At which share of Zn replaced by Mg does the lattice parameter a of ZnSiN2 (P3m1) come to 3.0884 Å, within 0.0020 Å? The following runs with PBE in the unnamed code settle this. The available settings are 0, 33.3, 66.7 and 100 %. Calculations at any other setting cannot be requested.

At 0 %, the first calculation gives 3.0704 Å. The first run used the setting at one end of the available range, and its result was too low. That leaves only the settings on one side, so the workflow moves on to 33.3 %, which gives 3.0758 Å.

We moved in the right direction but are not there yet. Going further, to 66.7 %, gives 3.0883 Å. This meets the target within the tolerance, and the search is complete after three runs.